Tuning the minimum direct gap of Mg2C (antifluorite) by strain along [001] under uniaxial stress

Calculations with PBEsol in VASP are used to find the strain along [001] under uniaxial stress at which the minimum direct gap of Mg2C (antifluorite) comes to 1.490 eV, to within 0.006 eV. Calculations are available only at -3.6, -2.4, -1.2 and 0 %.

The search begins at -1.2 %, where the result is 1.533 eV.

Since the result exceeds the target and the direction of the dependence is not yet known, a further run follows at -3.6 %. The result there is 1.610 eV.

On a linear estimate from the last two points, the target would be met at about +0.1 %. A run at 0 %, the nearest setting available, gives 1.492 eV.

This lies within the tolerance, and no further runs are required.